The task is to find the biaxial strain in the (100) plane at which YSc2N3 (C2/m) has a mean nearest-neighbour distance of 2.3044 Å, to within 0.0020 Å. I use PET-OMat-S+D3(BJ) in UPET for the runs. Calculations can be run at 0, +1, +2 and +3 %, but not at values in between or beyond these.

My first run is at 0 % and gives 2.2740 Å. So far the result has been too low. Stretching a crystal usually moves its atoms apart, which is why I chose +2 % for the next run. The result was 2.2952 Å. A linear estimate from the last two runs puts the target near +2.9 %, so I run at +3 %, the closest setting available. It gives 2.3047 Å. With that, the target is met and no further runs are needed.

The following table gives the complete sequence of runs, in the order I ran them.

```
strain (%)  mean nearest-neighbour distance (Å)
0                                        2.2740
2                                        2.2952
3                                        2.3047
```